The aim is the pressure giving Co5Ge7 (I4mm) a volume per atom of 13.49 Å³, within 0.01 Å³, found by PBEsol calculations in the unnamed plane-wave code. Values exist only at -2, 0, 0.3, 0.7, 1.5, 3, 5, 7.5 and 10 GPa, with no intermediate settings.

Initially, at 7.5 GPa, the value is 12.96 Å³. The result is too low, and because pressure lowers the volume per atom, the correction points toward 3 GPa. The run there gives 13.28 Å³. A linear estimate places the target at about 0.05 GPa. The run at the nearest setting, 0 GPa, yields 13.52 Å³. By a straight line through the two latest runs, the target lies at about 0.37 GPa, so 0.3 GPa is next, giving 13.49 Å³. The target of 13.49 Å³ is thus met within the tolerance.